### Mean nearest-neighbour distance among crystals of space group R-3m

The question here is which of 13 crystals of space group R-3m reaches a mean nearest-neighbour distance of 2.7505 Å, give or take 0.0200 Å. We calculated the mean nearest-neighbour distance one candidate at a time, using vdW-DF-cx in VASP 6.6.1.

To guide the search, the table shows the known mean atomic mass of each candidate.

| candidate | mean atomic mass (u) |
|---|---|
| Cd2SeS | 83.96 |
| ZrNCl | 46.89 |
| InAuN2 | 84.95 |
| Zr2Hf2CN3 | 74.18 |
| AuPd | 151.69 |
| Bi2Te2O | 137.83 |
| SiSn | 73.40 |
| CdCl2 | 61.10 |
| Zr2Ti2CN3 | 41.53 |
| FePd | 81.13 |
| CuRhO2 | 49.61 |
| CuSn | 91.13 |
| CdI2 | 122.07 |

To pick candidates, we used a trend from earlier results for crystals of space group R-3m. There, a higher mean atomic mass mostly comes with a larger mean nearest-neighbour distance.

For Bi2Te2O, our first candidate, we get a mean nearest-neighbour distance of 2.8149 Å. The result is too high. CdI2, with a mean atomic mass of 122.07 u, is a candidate with a lower mean atomic mass, and it gives 2.9918 Å. This goes against the rule of thumb: CdI2 takes us further from the target. Clearly the mean atomic mass does not decide everything, so we continued. To lower the result, a candidate with a lower mean atomic mass is needed, and CuSn (91.13 u) is calculated next, giving 2.7407 Å. This matches 2.7505 Å within the tolerance, so the search is over.